The question for Na3PS4 (I-43m) is at which strain along [111] under uniaxial stress its mean nearest-neighbour distance reaches 2.349 Å, within 0.001 Å. I am answering it with PBEsol calculations in VASP. Runs are possible only at 0, +1.5, +3 and +4.5 %, so the answer has to come from these settings.

My first calculation was at +1.5 %. The result is 2.342 Å.

That is too low, but from one run I cannot yet say which way the setting should change. A second run at +3 % gives 2.339 Å.

The last step went the wrong way. The next run, at 0 % on the opposite side, gives 2.349 Å.

Since this is within the tolerance, no further runs were needed.

I have collected every run mentioned above in the following table, in the order in which I made them.

```json
[
  {"strain (%)": 1.5, "mean nearest-neighbour distance (Å)": 2.342},
  {"strain (%)": 3, "mean nearest-neighbour distance (Å)": 2.339},
  {"strain (%)": 0, "mean nearest-neighbour distance (Å)": 2.349}
]
```